# Share of Ga replaced by Al as a means of setting the band gap of ScGaO3 (R32)

The aim is to find, by calculation with PBEsol in VASP, the share of Ga replaced by Al for which the band gap of ScGaO3 (R32) equals 4.362 eV within 0.020 eV. Calculations are available at 0, 25, 50, 75 and 100 % and at no other settings.

The first run, at 50 %, gives 4.209 eV. With only one value, and that one below the target, the direction of the next step is not yet known. A run at 75 % is therefore added, giving 4.311 eV. Still short of the target after a step in the correct direction, the search continues at 100 %, which gives 4.359 eV. Here the result agrees with the target of 4.362 eV to within the tolerance, and the search closes after three runs.

In the table below, the runs are listed once more, in the order in which they were performed.

| share replaced (%) | band gap (eV) |
|---|---|
| 50 | 4.209 |
| 75 | 4.311 |
| 100 | 4.359 |